Searching among crystals of space group R-3m that contain silver for a target density

This section seeks, among 10 crystals of space group R-3m that contain silver, one whose density is 10.4 g/cm³ within 0.3 g/cm³. Each candidate is calculated in turn with PET-MAD-S 1.6 in UPET.

Already known for all candidates, the mean atomic mass is collected in the table below.

```
candidate,mean atomic mass (u)
Ca4Li2CdAg,49.3
CuAgSn,96.7
LiAg,57.4
Ag4TeS,98.5
Ag,107.9
Li7Ag2N3,25.5
GaAg3,98.3
Li4AgCl5,31.3
CuAg,85.7
LiIn2Ag2,90.5
```

As earlier results for crystals of space group R-3m that contain silver show, those with a higher mean atomic mass tend to have a higher density, which serves as a guide in choosing candidates.

A first calculation for Li7Ag2N3 yields 3.7 g/cm³. Too low a result points to a higher mean atomic mass, and GaAg3, at 98.3 u, is calculated next, yielding 9.6 g/cm³. Since the value is too low, a crystal with a higher mean atomic mass is chosen next. This is Ag, with 107.9 u, and it gives 10.3 g/cm³. The tolerance is satisfied, which identifies this crystal as the one the search was looking for.